Our aim was to tune the share of Mg replaced by Cd until the lattice parameter c of Mg6CuSb (Amm2) came within 0.02 Å of 10.96 Å. All runs were done in the unnamed code with PBEsol. The runs were limited to 0, 4.17, 8.33 and 16.67 %, so no other settings were available to us.

The run at 8.33 % comes out at 10.91 Å. The value is below the target, but from a single run we do not know in which direction to move. A second run at 0 % gives 11.18 Å. The target lies between the results at 0 % and 8.33 %, so we tried 4.17 %, which lies between them. It gives 10.97 Å. That is within the tolerance, so the search stops here. To hit 10.96 Å exactly, interpolation between the runs suggests a setting of about 4.86 %.